Task: find the biaxial strain in the (010) plane at which the mean nearest-neighbour distance of NiPt3Si2Ge2 (Pm) reaches 2.4227 Å, within 0.0006 Å. Calculations with SevenNet-0 in SevenNet answer this. At -0.8, 0, +0.8 and +1.6 % a run is possible, and at no other setting.

Starting at 0 % yields 2.4183 Å.

The value so far is too low. Since stretching a crystal usually moves its atoms apart, the next setting is +1.6 %. It gives 2.4267 Å.

By a linear estimate, the target lies near +0.84 %. The next run uses the nearest setting, +0.8 %, and returns 2.4224 Å.

That is within the tolerance of the target, so the search ends.